Which of the crystals that contain aluminium has the target effective hole mass?

Using PBE in Quantum ESPRESSO, we go through 10 crystals that contain aluminium one by one, looking for an effective hole mass of 2.2 mₑ within 0.1 mₑ.

For each candidate, the minimum direct gap from earlier calculations is as follows.

```json
[
  {"candidate": "Al4SbAs3", "structure": "P-43m", "minimum direct gap (eV)": 0.74},
  {"candidate": "ZrAlAg2BO6", "structure": "R3m", "minimum direct gap (eV)": 1.02},
  {"candidate": "LuYAl2O6", "structure": "P-3m1", "minimum direct gap (eV)": 3.96},
  {"candidate": "Sc5AlN6", "structure": "P31m", "minimum direct gap (eV)": 0.77},
  {"candidate": "Al3As2P", "structure": "I-4m2", "minimum direct gap (eV)": 1.84},
  {"candidate": "LaSc2AlO6", "structure": "R3", "minimum direct gap (eV)": 4.32},
  {"candidate": "Al2GaIn4P7", "structure": "R3m", "minimum direct gap (eV)": 0.73},
  {"candidate": "YAlO3", "structure": "R-3c", "minimum direct gap (eV)": 5.11},
  {"candidate": "YAlO3", "structure": "cubic perovskite", "minimum direct gap (eV)": 3.46},
  {"candidate": "Al3Ga2As3P2", "structure": "Imm2", "minimum direct gap (eV)": 1.38}
]
```

To pick the next candidate, it helps that in earlier results for crystals that contain aluminium, those with a larger minimum direct gap mostly had a larger effective hole mass. First up is Al3Ga2As3P2, with an effective hole mass of 0.3 mₑ. Too low a value calls for a larger minimum direct gap. The candidate LaSc2AlO6, with 4.32 eV, is calculated next and gives 2.2 mₑ. That fits the target of 2.2 mₑ, so this crystal is the answer.